The task is to find, among 15 crystals that contain oxygen, a crystal with a refractive index at 193 nm of 2.166 to within 0.040. Each candidate is calculated in turn with TASK in VASP 6.6.1. The crystal structures used here had been relaxed beforehand with a different method, r2SCAN. Values of the band gap from earlier calculations are available for all candidates and appear in the table that follows.

```
candidate         structure  band gap (eV)
LaAlO3                 R-3c           5.21
Ti3Bi4O12            I4/mmm           2.44
LaSO                   Cmce           2.29
NbSnPb2O6            P4/mmm           0.00
CaNbO3                 R-3c           0.00
SrNbO3                 R-3c           0.00
PbTiO3     cubic perovskite           2.41
Ba2PdPbO4            I4/mmm           0.00
BaSnO3     cubic perovskite           2.25
Ba2ZrHfO6            P4/mmm           4.55
Mn3WO6                  R-3           1.63
La2ScAlO6               R-3           5.56
Ba2NbSnO6             Fm-3m           0.00
Ba2HfNbO6            P4/mmm           0.00
LaSeO                  Cmce           1.25
```

For crystals that contain oxygen, earlier results indicate that the refractive index at 193 nm is mostly higher where the band gap is larger, and the search made use of this. Starting with Mn3WO6, the calculated refractive index at 193 nm is 1.653. With the result too low, the search moves to Ba2ZrHfO6, whose band gap of 4.55 eV is larger, and obtains 2.491. This is too high, so a crystal with a smaller band gap comes next: Ti3Bi4O12, whose band gap is 2.44 eV. It gives 2.750. With Ti3Bi4O12, the result moves away from the target despite the rule of thumb, so the band gap is not the only factor. The search goes on. With the result too high, the search moves to BaSnO3, whose band gap of 2.25 eV is smaller, and obtains 2.191. Since this result lies within the tolerance, the crystal is the one sought, and no further candidates were needed.